For 14 crystals that contain selenium, the aim is to find one with a density of 5.58 g/cm³ (tolerance 0.20 g/cm³). The density was obtained one candidate at a time, using MACE-MPA-0 in MACE.

For each candidate, the mean atomic mass is already available:

| candidate | mean atomic mass (u) |
|---|---|
| KYHf2Se6 (Amm2) | 95.9 |
| NaBiSe2 (R-3m) | 97.5 |
| Ga2Tl2Te3Se (Cmcm) | 126.2 |
| Na2SeO4 (Cmcm) | 27.0 |
| Zn2CdTe2Se (Cm) | 96.2 |
| Mg2ZnCdSe4 (Cm) | 67.8 |
| NaGaTeSe (P4mm) | 74.8 |
| Pb8TeSe6S (P2/m) | 143.2 |
| AlAgSe2 (R-3m) | 73.2 |
| LuAlSe3 (C2/m) | 87.8 |
| GaCuSe2 (P3m1) | 72.8 |
| Mg4Te3Se (I-42m) | 69.9 |
| ZrHfSiSnSe8 (Pmmm) | 87.4 |
| RuTeSe (Pmn2_1) | 102.5 |

For crystals that contain selenium, earlier results show that a higher mean atomic mass mostly goes with a higher density. This was used to guide the choice.

A first calculation for RuTeSe yields 8.05 g/cm³. This is too high, so a crystal with a lower mean atomic mass is taken next: Mg2ZnCdSe4, with a mean atomic mass of 67.8 u. It gives 4.16 g/cm³. From a straight line through the two most recent results, a mean atomic mass of about 80.5 u is expected to meet the target. NaGaTeSe, with 74.8 u, is nearest among those left and yields 5.13 g/cm³. Too low a value is obtained, so the search moves to a higher mean atomic mass. ZrHfSiSnSe8, at 87.4 u, gives 5.63 g/cm³. This is therefore the crystal that was being looked for, with the target of 5.58 g/cm³ met within tolerance.